Target: a density of 6.75 g/cm³ ± 0.01 g/cm³ for Ba3Ti2TaO9 (P4/mmm). Setting varied: strain along [110] under uniaxial stress. Method: PBE in VASP 6.6.1. Runs are available only at -3, -1.5, 0, +1.5 and +3 %.

We begin at 0 % and obtain 6.80 g/cm³.

The result so far is too high. Since stretching a crystal usually lowers its density, the next run uses +1.5 %, which gives 6.75 g/cm³.

The value falls inside the tolerance, and the search ends here.